## Selecting among point defects in crystals that contain antimony by defect formation energy

Among 12 point defects in crystals that contain antimony, one is sought whose defect formation energy is 0.74 eV, within 0.09 eV. Each candidate is calculated in turn, using PET-MAD-S 1.6+D3(BJ) in UPET.

The following table collects known values. It lists the maximum shift of a host atom of each candidate, as found in earlier calculations.

| candidate | crystal structure | defect | max. shift of a host atom (Å) |
|---|---|---|---|
| BiSb3Te5Se | R3m | Se-on-Te antisite (site 2 of 5), cell of 30 atoms | 0.068 |
| Sb4Te3Se3 | P-1 | Sb vacancy (next to 2 Se and 4 Te), cell of 29 atoms | 0.256 |
| InSb3S6 | R3m | S vacancy (site 2 of 6), cell of 29 atoms | 0.357 |
| Bi3SbTe5Se | Cm | Se-on-Te antisite (site 2 of 5), cell of 30 atoms | 0.123 |
| GaSb | zinc blende | Ga-on-Sb antisite, cell of 32 atoms | 0.209 |
| Al4SbAs2P | P-42m | As-on-Sb antisite, cell of 64 atoms | 0.130 |
| BiSb3Te3Se3 | R3m | Sb vacancy (site 1 of 3), cell of 29 atoms | 0.174 |
| Bi2Sb2Te5S | Cm | Te vacancy (site 1 of 5), cell of 29 atoms | 0.184 |
| Bi3SbTe6 | R3m | Bi vacancy (site 1 of 3), cell of 29 atoms | 0.292 |
| Sb4Te5S | P1 | Sb vacancy (site 1 of 4), cell of 29 atoms | 0.353 |
| BiSbTe2S | R3m | Te interstitial, cell of 36 atoms | 3.130 |
| BiSbTe3 | R3m | Sb-on-Te antisite (next to 3 Bi), cell of 35 atoms | 0.145 |

For point defects in crystals that contain antimony, a larger maximum shift of a host atom mostly goes with a higher defect formation energy. The search uses this as a guide.

1. The search begins with the Sb vacancy in BiSb3Te3Se3, which gives 1.74 eV.
2. This is too high. So the next candidate should have a smaller maximum shift of a host atom. It is the Se-on-Te antisite in BiSb3Te5Se, with a maximum shift of a host atom of 0.068 Å. It gives -0.11 eV.
3. The value is too low. So the search moves to a larger maximum shift of a host atom. The next candidate is the As-on-Sb antisite in Al4SbAs2P (0.130 Å), which gives -1.03 eV.
4. For the As-on-Sb antisite in Al4SbAs2P, the value moved away from the target, against the rule. The maximum shift of a host atom alone does not decide the result. The search continues. To bring the result up, the Sb-on-Te antisite in BiSbTe3 is calculated next, with a larger maximum shift of a host atom of 0.145 Å. It gives 0.80 eV.

The value is close enough to 0.74 eV. This crystal is therefore the answer.